The goal is a minimum direct gap of 3.53 eV, within 0.10 eV. There are 10 crystals of three elements to choose from, and each is calculated with r2SCAN in the unnamed code only when needed.

Known in advance is the mean atomic mass of each candidate, as listed here:

<table>
<tr><th>candidate</th><th>structure</th><th>mean atomic mass (u)</th></tr>
<tr><td>MgZnS2</td><td>P4/mmm</td><td>38.45</td></tr>
<tr><td>Si4SnC5</td><td>R3m</td><td>29.11</td></tr>
<tr><td>LaCN</td><td>C2/m</td><td>54.98</td></tr>
<tr><td>TiWO5</td><td>I4mm</td><td>44.53</td></tr>
<tr><td>SrMgC4</td><td>Cmmm</td><td>26.66</td></tr>
<tr><td>K3TaO8</td><td>I-42m</td><td>35.52</td></tr>
<tr><td>GaCuO2</td><td>R-3m</td><td>41.32</td></tr>
<tr><td>ZrGeO4</td><td>Pmn2_1</td><td>37.98</td></tr>
<tr><td>In7As6P</td><td>R3m</td><td>91.73</td></tr>
<tr><td>Li8S3O</td><td>Pm-3m</td><td>13.97</td></tr>
</table>

In earlier results for crystals of three elements, crystals with a higher mean atomic mass mostly show a smaller minimum direct gap. That is the rule used here to select candidates. As a first candidate, TiWO5 gives 1.08 eV. Since the result is too low, we pick a crystal with a lower mean atomic mass, namely Li8S3O (13.97 u), and get 3.55 eV. Here the search ends, since this is the crystal we wanted.